Picking a crystal by Fermi velocity from crystals of space group Cmmm

Aim: find which of 12 crystals of space group Cmmm reaches a Fermi velocity of 5.27 ×10⁵ m/s, give or take 0.10 ×10⁵ m/s. Method WC, program FLEUR MaX-R8.1, one crystal at a time. Before these calculations I had relaxed all crystal structures with PBEsol. The mean atomic mass of each candidate, known before the search:

<table>
<tr><th>candidate</th><th>mean atomic mass (u)</th></tr>
<tr><td>VW3</td><td>151</td></tr>
<tr><td>CoCu3</td><td>62</td></tr>
<tr><td>NiCu</td><td>61</td></tr>
<tr><td>TiSi</td><td>38</td></tr>
<tr><td>TiNbSi2</td><td>49</td></tr>
<tr><td>TaNb</td><td>137</td></tr>
<tr><td>TiW</td><td>116</td></tr>
<tr><td>MgW</td><td>104</td></tr>
<tr><td>AlW</td><td>105</td></tr>
<tr><td>TiMo</td><td>72</td></tr>
<tr><td>NbAg</td><td>100</td></tr>
<tr><td>TiNbGe2</td><td>72</td></tr>
</table>

I go by a trend from earlier results for crystals of space group Cmmm: the ones with a higher mean atomic mass mostly also have a higher Fermi velocity. The first crystal I calculate is TiNbGe2, with a Fermi velocity of 4.05 ×10⁵ m/s. Too low, so next a crystal with a higher mean atomic mass: AlW, at 105 u. It gives 7.25 ×10⁵ m/s. Above target, so I go to NbAg, with a lower mean atomic mass of 100 u, and get 5.33 ×10⁵ m/s. This is the crystal I was looking for, and the search ends after three runs.